# Finding the pressure that gives CF4 (C2/c) a wanted band gap

The question here concerns CF4 (C2/c): what pressure brings its band gap to 12.4 eV, give or take 0.1 eV? Calculations with MN12-SX, carried out in VASP 6.6.1, provide the answer. Before these calculations, the crystal structures had been relaxed with a different method, namely HSE06+D3. In answering it, we can draw only on calculations at 0, 2, 4, 6 and 8 GPa, the settings at which runs are possible.

The first run, at 0 GPa, gives 11.8 eV. With the first setting at the end of the range giving a value that is too low, there is only one direction left in which to look. The search therefore continues with 4 GPa, which yields 12.7 eV. Drawing a straight line through the two latest results, we expect the target near 2.7 GPa. We therefore run at 2 GPa, the closest setting available, and obtain 12.4 eV. With this result inside the tolerance, the search stops, having taken three runs in total.

To close this part, the table below summarizes every run in the sequence in which it was carried out.

| pressure (GPa) | band gap (eV) |
|---|---|
| 0 | 11.8 |
| 4 | 12.7 |
| 2 | 12.4 |